Solving for strain along [001] under uniaxial stress at a prescribed transverse strain of HfZnCu2Se4 (I-4)

Target: a transverse strain of -0.82 % within 0.08 % for HfZnCu2Se4 (I-4). Variable: strain along [001] under uniaxial stress. Calculations: MACE-MPA-0, MACE. Restriction: the setting is limited to -2, -1, +1 and +2 %.

Run 1 (-1 %): 0.40 %.

The value is too high. Given that a crystal that is stretched in one direction usually shrinks across it, the appropriate next setting is +2 %. The run with +2 % gives -0.79 %. The result lies within the tolerance around the target -0.82 %. The search stops after two runs.